**How the biaxial strain in the (001) plane was adjusted to set the volume per atom of Co2NiRuSi8 (Cmmm)**

The task was to find the biaxial strain in the (001) plane that brought the volume per atom of Co2NiRuSi8 (Cmmm) to 13.449 Å³, within 0.020 Å³. Each run was a PBEsol calculation done in GPAW. We could only run calculations at -2, -1, 0, +1 and +2 %, so we limited the search to these settings.

The first run, at 0 %, gave 13.237 Å³. We were too low at this stage. Since stretching a crystal usually gives it more volume, we moved to +1 %, on the side that should correct this. That run gave 13.354 Å³.

We drew a straight line through the last two results. It crossed the target at about +1.8 %, so we ran the nearest available setting, +2 %, and got 13.459 Å³. The value lay within the tolerance, and the search was complete after three runs.